Calculations with PBE in VASP serve to establish the strain along [100] under uniaxial stress at which In3Cu4Sn (Pmm2) attains a volume per atom of 18.452 Å³, within 0.010 Å³. The available runs are restricted to the settings -2, -1, 0, +1 and +2 %.

The initial run is made at 0 % and gives 18.381 Å³.

It is known that stretching a crystal usually gives it more volume. With the present value too low, the appropriate next setting is +1 %, and it gives 18.456 Å³.

This meets the target within the tolerance, and the search is concluded.

From interpolation between the runs, exactly 18.452 Å³ corresponds to a setting of about +0.95 %.